Screening films with (11-20) faces by electron affinity

Here the question is which of 12 films with (11-20) faces has an electron affinity of 3.455 eV, within 0.070 eV. To answer it, I calculate the electron affinity with HSE06@PBE in GPAW, one crystal at a time. The crystal structures used here had already been relaxed with PBEsol. From earlier calculations I already know the band gap of each candidate:

\begin{tabular}{lrrr}
\hline
candidate & crystal structure & film & band gap (eV) \\
\hline
Na3LiS4(11-20) & P-6m2 & 10.8 Å & 2.199 \\
Zn3CdO4(11-20) & P3m1 & 8.2 Å & 2.491 \\
SiGe(11-20) & R-3m & 7.9 Å, H-capped & 1.815 \\
Cd2PCl(11-20) & – & 9 Å, P at the surface & 1.670 \\
Zn3Te2S(11-20) & P3m1 & 6.2 Å & 2.537 \\
LiYS2(11-20) & R-3m & 7.7 Å & 3.320 \\
Mg3Te2S(11-20) & P3m1 & 10.9 Å & 3.085 \\
MgZn2Te3(11-20) & P3m1 & 8.7 Å & 2.842 \\
Mg2ZnS3(11-20) & P-3m1 & 9.1 Å & 2.048 \\
MgTe(11-20) & wurtzite & 11.4 Å & 3.440 \\
MgZnSe2(11-20) & P3m1 & 6.1 Å & 3.464 \\
LaLuY2O6(11-20) & P3m1 & 5.5 Å & 4.061 \\
\hline
\end{tabular}

Within films with (11-20) faces, the earlier data show that a larger band gap usually means a smaller electron affinity. This guides which crystal I look at next.

For MgZn2Te3(11-20), the first crystal I calculate, the result is 3.046 eV. The value falls short of the target, so I move to Zn3CdO4(11-20), whose band gap of 2.491 eV is smaller. The calculation gives 4.761 eV. The linear estimate from the last two results is a band gap of about 2.758 eV. Among the remaining crystals, Zn3Te2S(11-20) with 2.537 eV is nearest, and its result is 3.452 eV. This candidate is the one I wanted, found after three runs.